Target: a mean nearest-neighbour distance of 3.3495 Å, within 0.0200 Å, among 11 crystals of two elements. Calculations are PBEsol in VASP, one candidate per run. The mean atomic mass is already known for every candidate and is listed below.

| candidate | mean atomic mass (u) |
|---|---|
| TiW (Cmmm) | 116 |
| MnPt (R-3m) | 125 |
| NbAs2 (Pa-3) | 81 |
| Li2S (Pnma) | 15 |
| Zr3Tl (Pm-3n) | 120 |
| NbCu (NiAs type) | 78 |
| Ge9C (Cm) | 67 |
| NiW3 (Fm-3m) | 153 |
| InTe (Immm) | 121 |
| PtSn4 (P4/nbm) | 134 |
| AuBi3 (Cu3Au type) | 206 |

Among crystals of two elements, a higher mean atomic mass has mostly gone with a larger mean nearest-neighbour distance in earlier results, so I let that guide the choice.

Candidate 1 is MnPt. Result: 2.6656 Å.

Too low. I moved to AuBi3, whose mean atomic mass is higher (206 u), and got 3.3608 Å.

This is within tolerance, so the search ends here after two runs.